The aim is to find which of 12 films with (010) faces that contain phosphorus has an ionisation energy of 5.521 eV, within 0.040 eV. The ionisation energy is calculated for one candidate at a time with PBE in CP2K. Structural relaxation had been carried out beforehand with PBEsol. For each candidate, the band gap is already known from earlier calculations and is shown in the table.

```
candidate             crystal structure                   film  band gap (eV)
Al5As3P2(010)                        Cm                  4.0 Å            2.1
Al3As2P(010)                         Cc                 11.9 Å            1.0
Al2In3SbP4(010)                      Cm                  6.2 Å            0.5
Al6Sb3As2P(010)                      Cm                 12.5 Å            0.6
GaIn3As2P2(010)                      Cm                 10.4 Å            1.0
AlGa2AsP2(010)                     Imm2                  5.9 Å            0.3
Sc5Al5In10P4N16(010)                  –  8 Å, P at the surface            1.2
In3SbAsP(010)                      Imm2                  8.7 Å            0.7
Al4AsP3(010)                         Cm                  3.9 Å            2.2
Al3Ga2P4N(010)                       Cm                  5.6 Å            0.7
AlIn2SbP2(010)                     Imm2                 10.6 Å            0.4
GaIn4As4P(010)                     Imm2                  6.3 Å            0.2
```

Among films with (010) faces that contain phosphorus, a larger band gap has mostly gone together with a higher ionisation energy in earlier results, and the choice was made accordingly. Starting with Al5As3P2(010), the calculated ionisation energy is 5.742 eV. The value is above the target, and Sc5Al5In10P4N16(010), with a smaller band gap of 1.2 eV, is tried next. It gives 5.622 eV. A straight line through the last two results puts the target at a band gap of about 0.4 eV. Of the crystals left, AlIn2SbP2(010) comes nearest, at 0.4 eV, and gives 4.628 eV. Because the result is too low, Al3As2P(010) is calculated next, as its band gap of 1.0 eV is larger. It gives 5.549 eV. This is the crystal being searched for, and the search ends after four runs.